The target is a bulk modulus of 114.83 GPa, with a tolerance of 7.00 GPa, and the candidates are 14 crystals of the Cu3Au type. Their bulk modulus is calculated one by one with rev-vdW-DF2 in CP2K 2026.2. Earlier calculations provide the mean nearest-neighbour distance of each candidate, and the table below summarises them.

| candidate | mean nearest-neighbour distance (Å) |
|---|---|
| LuMg3 | 3.2535 |
| Cu3Pt | 2.6353 |
| InIr3 | 2.8097 |
| LuGa3 | 2.9601 |
| AgPt3 | 2.8169 |
| LaPd3 | 2.9875 |
| LaPb3 | 3.5389 |
| LuAl3 | 2.9503 |
| TaPd3 | 2.7927 |
| Pd3Sn | 2.8642 |
| LaIn3 | 3.3817 |
| ZrPd3 | 2.8326 |
| LuPd3 | 2.8665 |
| YPd3 | 2.9022 |

For crystals of the Cu3Au type, it is known from earlier results that the mean nearest-neighbour distance and the bulk modulus mostly move in opposite directions: those with a larger mean nearest-neighbour distance tend to have a lower bulk modulus. This served as a guide in choosing.

The first candidate is LaIn3, and its bulk modulus comes out as 52.27 GPa. Since the result lies below the target, the next candidate should have a smaller mean nearest-neighbour distance. This is LuMg3, with 3.2535 Å, and its calculation gives 40.41 GPa. The result for LuMg3 moved away from the target, contrary to the rule of thumb, which shows that the mean nearest-neighbour distance is not the only factor. The search nevertheless continues. Since the result lies below the target, the next candidate should have a smaller mean nearest-neighbour distance. This is LaPd3, with 2.9875 Å, and its calculation gives 116.44 GPa. Since this lies within the tolerance, the crystal in question is the one sought, and the search stops after three runs.